Here it is shown how the strain along [110] under uniaxial stress can be found at which the volume per atom of SrSnBi2 (I4/mmm) equals 30.16 Å³ to within 0.02 Å³. Each run is a calculation with PET-OMAD-S in UPET. It should be kept in mind that runs are possible at -1.6, -0.8, 0, +0.8 and +1.6 % and at no other settings.

The first run is made at -0.8 %, and a value of 29.94 Å³ is obtained. The result obtained so far is too low. This can be corrected by using the fact that stretching a crystal usually gives it more volume. On that basis 0 % is chosen, giving 30.03 Å³.

The next setting is found with a straight line through the last two runs, which meets the target at about +1.16 %. At +0.8 %, the nearest setting available, a value of 30.11 Å³ is obtained. A linear estimate from the last two runs puts the target at about +1.30 %. Since the nearest setting that can be used is +1.6 %, the next run is made there. It gives 30.19 Å³. For the target of 30.16 Å³, the two neighbouring settings +0.8 % and +1.6 % bracket the value, but each misses it by more than the tolerance. The closest result is therefore taken: 30.19 Å³, obtained with +1.6 %. A linear estimate places the target at about +1.30 %.